We look for a crystal among 14 crystals of three elements with a c-axis lattice thermal conductivity at 300 K of 11 W/(m K), to within 2 W/(m K). Each candidate is calculated separately, using PET-OMat-S+D3(BJ) in UPET 0.3.1. For every candidate, the mean atomic mass is known beforehand and given below.

| candidate | mean atomic mass (u) |
|---|---|
| Y2SO2 (P-3m1) | 48 |
| CuInS2 (P-4m2) | 61 |
| Zn2HgS3 (R3m) | 71 |
| RbCdP (P4/nmm) | 76 |
| AlBAs2 (P-4m2) | 47 |
| Al2InN3 (I-4m2) | 35 |
| ZnCdTe2 (P-4m2) | 108 |
| ScGaN2 (P3m1) | 36 |
| Sr2PI (R-3m) | 83 |
| CdSnAs2 (I-42d) | 95 |
| Zn2BeS3 (P3m1) | 39 |
| Ga3SbAs2 (I-4m2) | 80 |
| BaCu2S2 (I4/mmm) | 66 |
| Al3SbP2 (I-4m2) | 44 |

The search is guided by a trend seen in earlier results for crystals of three elements. Those with a higher mean atomic mass mostly have a lower c-axis lattice thermal conductivity at 300 K.

Our first calculation, for Sr2PI, gives a c-axis lattice thermal conductivity at 300 K of 2 W/(m K). Since the value is too low, we pick RbCdP, whose mean atomic mass is lower at 76 u. The calculation gives 1 W/(m K). Here the rule of thumb fails: the result for RbCdP lies further from the target. The mean atomic mass is only part of the picture, and the search continues. Since the value is too low, we pick BaCu2S2, whose mean atomic mass is lower at 66 u. The calculation gives 2 W/(m K). The result is below the target. We move to a crystal with a lower mean atomic mass, CuInS2 at 61 u, and obtain 8 W/(m K). The target lies above this result, so the search continues with AlBAs2, which has a lower mean atomic mass of 47 u. It yields 71 W/(m K). The target lies below this result, so the search continues with Y2SO2, which has a higher mean atomic mass of 48 u. It yields 11 W/(m K). This crystal therefore meets the target of 11 W/(m K), and the search is complete after six runs.